Calculations with LDA in VASP, done for one candidate at a time, are used to find which of 14 crystals that contain lithium has a density of 7.750 g/cm³, within 0.200 g/cm³. Below, each candidate appears with its known mean atomic mass.

```
candidate,structure,mean atomic mass (u)
Li2SO,P6_3mc,15.48
Li6Zn2Pd6GeSn,Fmm2,62.64
Li5HfAs2N,P4/mmm,41.89
KLiNb2S6,R32,42.42
NaLi2Sb,P6_3mc,39.66
Li4WO4,I4/mmm,30.62
LiPt2Ge,Heusler,117.43
Li2AgPb,F-43m,82.24
Li5MoAsPN,Pmmm,27.84
LiNiBC,P4/nmm,22.11
Li3Zn2SbO6,C2/m,30.78
Li5MoP2N,P4/mmm,22.96
NaLiTa2O6,Cmmm,48.78
LiFeTeS,P3m1,55.61
```

In earlier results for crystals that contain lithium, those with a higher mean atomic mass were mostly the ones with a higher density. This is used to pick the next candidate.

A first calculation, for Li2SO, yields a density of 2.259 g/cm³. Since the result is too low, the next candidate has a higher mean atomic mass. Li6Zn2Pd6GeSn, with 62.64 u, gives 7.579 g/cm³. With this crystal found, the search is complete after two runs.